Which of 11 crystals of space group P6_3/mmc that contain sulfur has a formation energy of −0.72 eV/atom, within 0.03 eV/atom, is examined here with PET-OMat-S in UPET, the formation energy being calculated for one candidate at a time. As a starting point, the mean nearest-neighbour distance of each candidate, as determined in earlier calculations, is shown below.

```
candidate	mean nearest-neighbour distance (Å)
SrNiS3	2.4604
AlInS3	2.4425
LiNbS2	2.5244
LiS	2.3752
BaPtS3	2.5976
TaPbS2	2.6114
BaMoS3	2.6418
AlCuS2	2.2156
BaTiS3	2.6312
CuS	2.2000
BaVS3	2.5809
```

In earlier results for crystals of space group P6_3/mmc that contain sulfur, crystals with a larger mean nearest-neighbour distance were mostly found to have a lower formation energy, and this was taken into account in choosing the next candidate. The first candidate is TaPbS2, for which a formation energy of −0.87 eV/atom is obtained. The result lies below the target. Accordingly, LiNbS2, whose mean nearest-neighbour distance of 2.5244 Å is smaller, is calculated next and gives −1.32 eV/atom. The rule of thumb is not borne out by LiNbS2, whose result lies further from the target. Factors other than the mean nearest-neighbour distance are evidently involved, and further candidates are calculated. To raise the result, a crystal with a smaller mean nearest-neighbour distance is selected: AlCuS2 (2.2156 Å). Its calculation yields −0.72 eV/atom. This crystal is therefore the one that was sought, and the search was concluded after three runs.